# Shear strain between [001] and [010] as a control on the mean nearest-neighbour distance of ScTaV2Re2 (Imm2)

For ScTaV2Re2 (Imm2), we search for the shear strain between [001] and [010] that yields a mean nearest-neighbour distance of 2.702 Å within 0.001 Å, running MACE-MPA-0 calculations in MACE. Only the settings 0, +1.12, +2.25 and +3.38 % enter the calculations, so the answer must come from among them.

At +3.38 %, the first calculation yields 2.695 Å.

With the first run at the edge of the range and its value too low, every remaining candidate lies on one side. The search turns to +1.12 % and obtains 2.702 Å. The value now falls within the tolerance, which ends the search after two runs.